Let's find which pressure brings the band gap of BaSn2PbO6 (P4/mmm) to 1.81 eV, within 0.05 eV. The calculations use TPSS in VASP. The structures weren't relaxed again. They had been relaxed with PBEsol before. The set of possible runs is limited to 0, 5, 10 and 15 GPa.

So first we try 15 GPa. That gives 2.48 eV. So the opening run was at the edge of the range, and it gave too high a value. There is no room to go further out, which means every remaining candidate is on one side. We take 5 GPa next and get 1.79 eV. Since this is within the tolerance of the target value, there is no need for another run.